## Crystals that contain chlorine: selection by minimum direct gap

This entry seeks a crystal with a minimum direct gap of 6.118 eV, within 0.100 eV, among 12 crystals that contain chlorine. Each candidate is calculated in turn with PBE, using FLEUR. The calculations start from structures relaxed beforehand with PBEsol.

The following table gives the known mean atomic mass of every candidate.

```
candidate           mean atomic mass (u)
Ag2ClF (P4/mmm)                    67.55
Rb4HCl3 (P4/mmm)                   56.15
LiCl (wurtzite)                    21.20
Na2ClF (R-3m)                      25.11
Rb2ClF (P4/mmm)                    56.35
Cs2LiScCl6 (R-3m)                  53.04
K5BrCl4 (R-3m)                     41.72
Li3Ag3BrCl5 (P3m1)                 50.13
Cs2NaInCl6 (Fm-3m)                 61.63
KAg2Cl3 (Immm)                     60.20
CoAgAsCl (R3m)                     69.29
K2BrCl (R-3m)                      48.39
```

For crystals that contain chlorine, earlier calculations indicate that the minimum direct gap is mostly smaller where the mean atomic mass is higher. The selection of candidates follows this trend.

CoAgAsCl is taken first. Its minimum direct gap is 0.654 eV.

The result falls short of the target. The next candidate is therefore LiCl, whose mean atomic mass is lower at 21.20 u, and it yields 6.056 eV.

With the target of 6.118 eV met within the tolerance, the search ends here, after two runs, with this crystal.